Tuning the band gap of ZnGa2Se4 (I-4) by biaxial strain in the (001) plane

This section reports on a search for the biaxial strain in the (001) plane at which ZnGa2Se4 (I-4) attains a band gap of 1.306 eV, with a tolerance of 0.007 eV. All runs use PBE in VASP. It should be noted that results can be obtained only at 0, +1, +2 and +3 %.

The initial run was made at 0 % and produced 1.380 eV. The first run used the setting at one end of the range, and its value came out too high. That leaves only the settings on one side, so +1 % is tried next. It gives 1.366 eV.

The direction of the last step was correct, but its size was not sufficient. Proceeding further to +3 % gave 1.235 eV. A linear estimate from the last two results places the target at about +1.9 %. The run was made at +2 %, the closest setting available, and yielded 1.302 eV. The search is therefore complete, having required four runs in total.

All of the runs discussed in this section are collected below in chronological order.

| strain (%) | band gap (eV) |
|---|---|
| 0 | 1.380 |
| 1 | 1.366 |
| 3 | 1.235 |
| 2 | 1.302 |